Which of 13 crystals that contain cadmium has an effective hole mass of 0.77 mₑ, within 0.06 mₑ? The effective hole mass is calculated with PBEsol in Quantum ESPRESSO, one candidate at a time.

Candidates and their band gap, known from earlier calculations:

| candidate | band gap (eV) |
|---|---|
| ZnCdSeS (Pmm2) | 0.9 |
| Mg4ZnCdO6 (P-3m1) | 2.2 |
| Na4ZnCdS4 (I222) | 2.0 |
| ZnCd3Se4 (Pmm2) | 0.6 |
| ZnCd3Te4 (Pm) | 0.7 |
| MgAl2Ga2CdO8 (Imm2) | 2.8 |
| MgCd2Se3 (I-4m2) | 1.1 |
| In2CdSe4 (I-4) | 0.8 |
| Zn4CdS5 (R3m) | 1.5 |
| Zn6CdHgS8 (P3m1) | 0.8 |
| Zn2CdS3 (I-4m2) | 1.5 |
| Ca2Mg2CdO5 (Immm) | 2.1 |
| Na2CdS2 (Ibam) | 1.7 |

Among crystals that contain cadmium, a larger band gap has mostly gone with a larger effective hole mass in earlier results, and the choice follows this.

For Zn2CdS3, the first candidate, the result is 0.33 mₑ. Below the target. A larger band gap is tried with Na4ZnCdS4 (2.0 eV), which gives 0.77 mₑ. The match to 0.77 mₑ identifies this crystal as the one sought. Two runs were made in all.